Calculations with MACE at the MACE-MPA-0 level were used to find the biaxial strain in the (100) plane for which the in-plane stress of BaCaTi2O6 (Pmm2) lies within 0.400 GPa of 1.696 GPa. I could run the calculations only at the following settings: -2.4, -1.2, +1.2 and +2.4 %.

The first run, at -1.2 %, gave -2.361 GPa. It is known that more stretching needs more tensile stress. Because the current value was too low, this pointed to +1.2 % as the next setting, and the run there gave 1.754 GPa. Since this value lies within the tolerance, no further runs were needed, and the search took two runs in total.